Here's the question. At what strain along [1-100] under uniaxial stress does the transverse strain of SnS2 (CdI2 type) reach −0.313 %, within 0.030 %? We answer it with PBE+D3(BJ) calculations in GPAW 26.7.0. We can't pick any setting we like. We can run at -1, -0.5, +0.5 and +1 %, and only there.

The first run is at −0.5 %, and it gives 0.148 %. So far the value is too high. We know that a crystal that is stretched in one direction usually shrinks across it. So the next setting is +1 %. It gives −0.293 %. That is within the tolerance. We stop here.